This search asks which biaxial strain in the (001) plane gives TaAl5CuMo (P4/mmm) a density of states near the Fermi level of 0.38 states/eV per atom, with a tolerance of 0.01 states/eV per atom. The answer comes from a series of calculations with PBEsol in VASP. Only -3, -2, -1 and 0 % are available as settings for the runs, and any answer must be chosen from among them.

A first run at 0 % gives us 0.42 states/eV per atom. Since the first run sat at the edge of the available settings and its value was too high, all remaining candidates lie on one side. Of these, -2 % comes next, and it gives 0.34 states/eV per atom. If we draw a straight line through the two most recent results, it meets the target near -1.0 %. We therefore run at -1 %, the closest available setting, and get 0.38 states/eV per atom. This is close enough to 0.38 states/eV per atom to count as a match, so no further runs are needed. In total we made three runs.